### The shear modulus of crystals that contain magnesium and the search for a target value

To find the crystal among 12 crystals that contain magnesium whose shear modulus is 40 GPa, within 1 GPa, the candidates were calculated one by one with UPET at the PET-OMat-S level.

For each of the candidates, the volume per atom had already been calculated previously, and the values are listed below.

```
candidate              volume per atom (Å³)
LiNdMgHg (F-43m)                       24.3
Mg3Zn2CdTe6 (P3m1)                     33.2
Mg5SeS4 (R3m)                          23.8
MgMnF6 (Fm-3m)                         14.1
MgAu3 (Cu3Au type)                     17.8
MgAuSb (half-Heusler)                  23.2
MgSe (rock salt)                       20.9
MgCo6Sn6 (P6/mmm)                      16.3
MgSb2 (P2_1/m)                         27.3
Mg2Mn2N (P4/mmm)                       14.2
MgMnTe2 (P-4m2)                        33.2
Mg2ZnCdSe4 (Pm)                        26.8
```

Among crystals that contain magnesium, previous results suggest that when the volume per atom is larger, the shear modulus is mostly lower, so this relation was used to select candidates. The first calculation was done for MgAuSb, and the result is 16 GPa. Since the result is too low, I chose a crystal with a smaller volume per atom next, namely MgMnF6 (14.1 Å³), and it gives 40 GPa. This meets the target: MgMnF6 gives 40 GPa, after two runs in total.